## Target minimum direct gap among crystals of space group C2/c

Which of 12 crystals of space group C2/c has a minimum direct gap of 3.77 eV, within 0.10 eV? The minimum direct gap is calculated with PBE in CP2K, one candidate at a time.

Earlier calculations give the following values of volume per atom for the candidates.

| candidate | volume per atom (Å³) |
|---|---|
| Li2ZrO3 | 10.4 |
| CuSbS2 | 21.9 |
| ScAuO3 | 13.4 |
| GaCuSi2O6 | 14.1 |
| InCuSi2O6 | 14.9 |
| PdP2 | 17.2 |
| ScCuSi2O6 | 14.4 |
| AgSbS2 | 24.5 |
| ScTaO4 | 11.2 |
| AuSbS2 | 29.9 |
| K2CO3 | 16.5 |
| AlCuSi2O6 | 14.1 |

In earlier results for crystals of space group C2/c, the minimum direct gap is mostly smaller when the volume per atom is larger. This relation is used to select the next candidate.

1. The first candidate is InCuSi2O6, with a calculated minimum direct gap of 1.28 eV.
2. This is below the target, so the next candidate has a smaller volume per atom: Li2ZrO3, with a volume per atom of 10.4 Å³. It gives 3.93 eV.
3. Linear estimation from the last two results places the target near a volume per atom of 10.7 Å³. The closest remaining candidate is ScTaO4, at 11.2 Å³, which gives 3.86 eV.

The result agrees with the target of 3.77 eV within the tolerance. The search ends with this crystal.